**Screening films that contain hydrogen for a target ionisation energy**

The question here is which of 13 films that contain hydrogen has an ionisation energy of 5.500 eV, within 0.100 eV. The ionisation energy is calculated for one candidate at a time with PBE in ABINIT. Earlier calculations already provide the band gap for every candidate, and these values are collected in the following table.

| candidate | crystal structure | film | band gap (eV) |
|---|---|---|---|
| SrH2(111) | fluorite | 16.9 Å | 1.275 |
| CaHCl(11-20) | P6_3/mmc | 5.8 Å | 2.839 |
| AlH3(11-20) | R-3c | 4.5 Å | 3.030 |
| Cs3HBr2(11-20) | P-6m2 | 4.9 Å | 2.685 |
| LiH(110) | rock salt | 8.5 Å | 3.216 |
| Li2PdH4(101) | I4/mmm | 11.0 Å | 1.750 |
| Li5H2I3(110) | – | 11 Å, H at the surface | 2.713 |
| Sr3H2F4(111) | – | 10 Å, H at the surface | 4.371 |
| KAlHF3(100) | – | 7 Å, H at the surface | 5.577 |
| CaH2(010) | Pnma | 5.4 Å | 3.294 |
| KBH4(001) | F-43m | 10.0 Å | 5.759 |
| RbH(001) | rock salt | 12.1 Å | 2.751 |
| BaHCl(100) | P4/nmm | 6.6 Å | 3.234 |

Since, among films that contain hydrogen, the ionisation energy has mostly been higher where the band gap is larger, the workflow takes this into account when choosing the next candidate.

1. The first candidate is RbH(001), whose ionisation energy comes out as 3.525 eV.
2. Since the result lies below the target, a crystal with a larger band gap is taken next: Sr3H2F4(111), at 4.371 eV, which gives 5.578 eV.

This crystal is therefore the one the search was looking for, and the search ends after two runs.